### Searching crystals of space group R32 for a given band gap

Among 9 crystals of space group R32, we are looking for one with a band gap of 2.88 eV, within 0.10 eV. We compute the band gap for one crystal after another, using vdW-DF-cx in SIESTA. These calculations use structures that were relaxed with a different method, PBE.

We don't have to calculate the mean atomic mass. It is already known for all candidates:

```json
[
  {"candidate": "HfTi2PbO6", "mean atomic mass (u)": 58},
  {"candidate": "CaSc2ZrO6", "mean atomic mass (u)": 32},
  {"candidate": "GaInO3", "mean atomic mass (u)": 47},
  {"candidate": "SrHfTi2O6", "mean atomic mass (u)": 46},
  {"candidate": "AlInO3", "mean atomic mass (u)": 38},
  {"candidate": "BaHfTi2O6", "mean atomic mass (u)": 51},
  {"candidate": "ScInO3", "mean atomic mass (u)": 42},
  {"candidate": "CaSc2NbO6", "mean atomic mass (u)": 32},
  {"candidate": "CaSc2HfO6", "mean atomic mass (u)": 40}
]
```

Among crystals of space group R32, earlier results show that a higher mean atomic mass mostly comes with a smaller band gap. This guides which candidate we try next. Our first choice is ScInO3, and we get 2.69 eV. As the result falls short of the target, CaSc2HfO6, with a lower mean atomic mass of 40 u, is calculated next and gives 2.94 eV. That settles it: this is the crystal we were looking for, found after two runs.